Problem: which of 11 films with (10-10) faces that contain magnesium has a surface energy of 0.415 J/m², within 0.040 J/m²? We calculate the surface energy one candidate at a time, with SevenNet-0 in SevenNet 0.13.0.

Earlier calculations provide one number per candidate, the mean nearest-neighbour distance. The table shows them.

| candidate | crystal structure | film | mean nearest-neighbour distance (Å) |
|---|---|---|---|
| Li2Mg3Au(10-10) | P-3m1 | 8.0 Å | 2.807 |
| MgZnO2(10-10) | R-3m | 4.4 Å | 1.918 |
| MgS(10-10) | P6_3mc | 6.9 Å | 2.391 |
| Li5Mg(10-10) | P-62m | 13.7 Å | 2.981 |
| MgAl(10-10) | R-3m | 10.5 Å | 2.842 |
| MgTe(10-10) | wurtzite | 11.9 Å | 2.764 |
| CaMg2(10-10) | P6_3/mmc | 16.2 Å | 3.241 |
| MgPdO2(10-10) | R-3m | 3.5 Å | 1.997 |
| MgO(10-10) | wurtzite | 14.3 Å | 1.954 |
| YMgTl(10-10) | P-62m | 12.9 Å | 3.012 |
| Mg3N2(10-10) | P6_3/mmc | 9.0 Å | 2.068 |

For films with (10-10) faces that contain magnesium, earlier results link the mean nearest-neighbour distance to the surface energy. A larger mean nearest-neighbour distance mostly comes with a lower surface energy. The search follows this trend.

We start with Li2Mg3Au(10-10). The calculation gives 0.612 J/m². We are above the target. We therefore move to a larger mean nearest-neighbour distance. The candidate YMgTl(10-10) has 3.012 Å and gives 0.808 J/m². The result for YMgTl(10-10) moved away from the target. This goes against the rule of thumb. Clearly the mean nearest-neighbour distance is not all that counts. We continue the search. We are above the target. We therefore move to a larger mean nearest-neighbour distance. The candidate CaMg2(10-10) has 3.241 Å and gives 0.396 J/m². The value matches the target within the tolerance. This crystal is the one sought, found after three runs.